# Crystals that contain zinc: screening by longitudinal speed of sound

The aim is to identify, among 12 crystals that contain zinc, a crystal with a longitudinal speed of sound within 0.1 km/s of 5.3 km/s. The longitudinal speed of sound is obtained with PET-MAD-S 1.6 in UPET for a single candidate at a time.

Listed below is the mean nearest-neighbour distance of each candidate, as found in earlier calculations.

```
candidate,structure,mean nearest-neighbour distance (Å)
Zn3CuSiSn3P8,C2,2.346
K6ZnTe4,P6_3mc,3.141
Zn3CdTeSeS2,Cm,2.429
MgZn2Cd3S6,P3m1,2.422
ZnSiO3,R3c,1.816
Zn6Te5Se,Cm,2.569
Ca2ZnBi2,Ibam,2.926
Zn3Al3Sb2AsSe3,Cm,2.483
Zn6Sb3As,R-3m,2.590
Zn3Sb2S2Cl8,C2/m,2.458
ZnCdHgSe3,P3m1,2.560
LaZnHg2,Heusler,3.124
```

For crystals that contain zinc, previous results indicate that the longitudinal speed of sound is mostly lower where the mean nearest-neighbour distance is larger. The choice of the next candidate is based on this trend.

The first calculation concerns ZnCdHgSe3, and the result is 3.4 km/s.

Since the value is too low, Zn3CuSiSn3P8 is calculated next, its mean nearest-neighbour distance (2.346 Å) being smaller. The result is 5.4 km/s.

This crystal therefore meets the requirement, and the search ends.